Question: which of 15 crystals of space group R3m has a density of states at the Fermi level of 0.275 states/eV per atom, within 0.020 states/eV per atom? The density of states at the Fermi level is calculated with r2SCAN in the unnamed code, one candidate at a time. Earlier calculations give the following values of the volume per atom for the candidates.

| candidate | volume per atom (Å³) |
|---|---|
| GaInAsN | 18.95 |
| In2PN | 20.39 |
| GaInSbAs | 28.93 |
| Al2GaBSbAs5 | 22.81 |
| Be2Pb2As3P | 23.03 |
| In2SbP | 30.32 |
| GeSn2C | 22.12 |
| InBSbAs | 21.85 |
| Zn2Pb2As3P | 25.88 |
| Si9Pb | 21.74 |
| GePb2C | 25.19 |
| NbSiC2 | 12.30 |
| Al4SnC2 | 15.37 |
| MnFe2Co2NiPdPt | 12.92 |
| Al4GeC2 | 14.34 |

The selection uses a trend seen in earlier results for crystals of space group R3m: a larger volume per atom mostly comes with a lower density of states at the Fermi level.

InBSbAs is taken first. Result: 0.301 states/eV per atom. Above target, so the next choice is Al2GaBSbAs5, with a larger volume per atom of 22.81 Å³. It yields 0.261 states/eV per atom. This is within the tolerance of the target, so this crystal is the one sought.